At which pressure does the volume per atom of Cr2FeS4 (spinel) come to 16.7 Å³, within 0.1 Å³? Calculations with PET-OMat-S in UPET are used to answer this. Runs can be performed at 0, 2, 4 and 8 GPa, and at no other setting.

The first run, at 0 GPa, gives 17.7 Å³. It is known that pressure lowers the volume per atom. As the value was too high, the search moved to 2 GPa, and the result was 17.2 Å³. The linear estimate from the last two runs is about 4.0 GPa. The run is made at 4 GPa, the nearest available setting, and gives 16.7 Å³. The deviation from the target is within the tolerance. The search therefore ends.